**Screening crystals of space group P3m1 that contain nitrogen for a target minimum direct gap**

Of 12 crystals of space group P3m1 that contain nitrogen, the aim was to identify one with a minimum direct gap of 1.0 eV, to within 0.1 eV. The minimum direct gap was obtained with PBEsol in Quantum ESPRESSO, candidate by candidate.

For each candidate, the formation energy from earlier calculations is collected in the table below.

```
candidate   formation energy (eV/atom)
YSc2Ga3N6                        -1.03
Al5Ga5C6N2                       -0.05
TiZnN2                           -0.95
ZrZnN2                           -1.05
Sc3Al2GaN6                       -1.42
YAlInN3                          -0.87
Ga3InN4                          -0.41
YAl4GaN6                         -1.24
AlB3P2N2                         -0.57
HfZnN2                           -1.12
YGaIn2N4                         -0.49
ScAl4InN6                        -1.21
```

Among crystals of space group P3m1 that contain nitrogen, earlier results had shown that a higher formation energy was mostly accompanied by a smaller minimum direct gap. I used this to choose the next candidate. The calculation for HfZnN2, the first candidate, gave 2.5 eV. The result was too high. A candidate with a higher formation energy was therefore chosen, Ga3InN4 at -0.41 eV/atom, and it gave 0.7 eV. A straight line through the last two results placed the target at a formation energy of about -0.53 eV/atom. Of the remaining candidates, AlB3P2N2 came nearest, with -0.57 eV/atom, and gave 0.9 eV. With 0.9 eV, AlB3P2N2 met the target, and the search ended after three runs.